# The biaxial strain in the (100) plane at which Sr2TiNbO6 (P4/mmm) attains a chosen volume per atom

Here the question is at which biaxial strain in the (100) plane the volume per atom of Sr2TiNbO6 (P4/mmm) comes to 12.46 Å³ (within 0.02 Å³). Calculations with PBEsol in Quantum ESPRESSO provide the answer. Runs are available at 0, +0.8, +1.6 and +2.4 % and at no other settings.

Beginning at +1.6 %, we find 12.66 Å³. The value so far is too high. Since stretching a crystal usually gives it more volume, the next run moved to 0 %, which gave 12.41 Å³.

The target lies between the results at 0 % and +1.6 %, so we ran next at +0.8 %, between the two. It gives 12.53 Å³. Between 0 % and +0.8 %, two neighbouring settings, the result passes through 12.46 Å³, yet neither run is within the tolerance. We therefore report 0 % as the closest, at 12.41 Å³, and note that linear interpolation gives about +0.33 %.

The runs are gathered below, in the same order in which they were performed.

| strain (%) | volume per atom (Å³) |
|---|---|
| 1.6 | 12.66 |
| 0 | 12.41 |
| 0.8 | 12.53 |